### Solving for share of Si replaced by Se: the lattice parameter c of SiO2 (rutile)

We look for the share of Si replaced by Se that brings the lattice parameter c of SiO2 (rutile) to 2.673 Å within 0.007 Å, using PBEsol in the unnamed plane-wave code. Runs are possible at 0, 6.25, 12.5 and 25 %, and at no other setting.

The search begins at 12.5 %, which gives 2.738 Å. That is too high, and one run does not show which way to go, so we try 6.25 %. It gives 2.711 Å.

The value approaches the target without reaching it, so we run at 0 %. The result is 2.678 Å. With this run the target 2.673 Å is met within the tolerance. The search is complete after three runs.